The search concerned 10 crystals that contain bismuth. An effective electron mass of 0.904 mₑ, with a tolerance of 0.030 mₑ, was to be found, and the candidates were calculated one at a time at the LDA level with SIESTA. Prior to these calculations, the structures were relaxed with PBEsol.

The candidates are listed below together with their minimum direct gap, taken from earlier calculations.

```
candidate   structure  minimum direct gap (eV)
Ba4NaBi3O      I4/mcm                     0.65
Sr2NbBiO6        I4/m                     2.13
Mn2CuBiSe4         Cm                     0.69
AuBiO3           Ama2                     1.06
ZnSnBi2O6          R3                     3.20
Li2BiSbO6          R3                     1.74
InBiC3N6          R3c                     2.61
TaPb2BiO6        Amm2                     1.83
Li2NbBiO6          R3                     1.56
AlBi3O6            R3                     2.35
```

Among crystals that contain bismuth, a larger minimum direct gap has mostly been found together with a larger effective electron mass in earlier results. The choice of the next candidate is guided by this.

1. For AuBiO3, calculated first, the result was 1.122 mₑ.
2. Since the last result was too high, a candidate with a smaller minimum direct gap was taken. For Ba4NaBi3O (0.65 eV), 0.421 mₑ was obtained.
3. Drawing a straight line through the previous two results pointed to a minimum direct gap of about 0.93 eV. Among those left, Mn2CuBiSe4 (0.69 eV) was closest. Its result was 0.893 mₑ.

This crystal is therefore the one that was sought, and the search is ended.